Among 9 crystals that contain molybdenum, one with a transverse speed of sound of 3.8 km/s, within 0.1 km/s, is sought. Candidates are calculated one at a time with PET-OMAD-S in UPET.

Known for all candidates is the mean atomic mass, listed here:

<table>
<tr><th>candidate</th><th>mean atomic mass (u)</th></tr>
<tr><td>Ti2TaVMo2 (Imm2)</td><td>87</td></tr>
<tr><td>Al4RuMo (Cmmm)</td><td>51</td></tr>
<tr><td>TaNbMo2 (Heusler)</td><td>116</td></tr>
<tr><td>Hf5TiMo2N4 (C2)</td><td>99</td></tr>
<tr><td>TaWMo2 (Cmm2)</td><td>139</td></tr>
<tr><td>Ba2TiMoO6 (P4/mmm)</td><td>51</td></tr>
<tr><td>WMoO6 (Fm-3m)</td><td>47</td></tr>
<tr><td>HfMoC2 (P-3m1)</td><td>75</td></tr>
<tr><td>NiMo3 (Cu3Au type)</td><td>87</td></tr>
</table>

Among crystals that contain molybdenum, a higher mean atomic mass mostly goes with a lower transverse speed of sound, according to earlier results. The choice of candidate follows this.

1. The search starts with TaWMo2, which gives 2.5 km/s.
2. That is too low, so a crystal with a lower mean atomic mass comes next: Ti2TaVMo2, with 87 u. It gives 2.4 km/s.
3. Contrary to the rule of thumb, Ti2TaVMo2 lands further from the target. Mean atomic mass alone does not decide the outcome, and the search continues. Since the value is too low, WMoO6 follows, with its lower mean atomic mass of 47 u. The result is 4.6 km/s.
4. Too high, so the search moves to a higher mean atomic mass. HfMoC2, at 75 u, gives 3.8 km/s.

This crystal meets the target within the tolerance, which ends the search.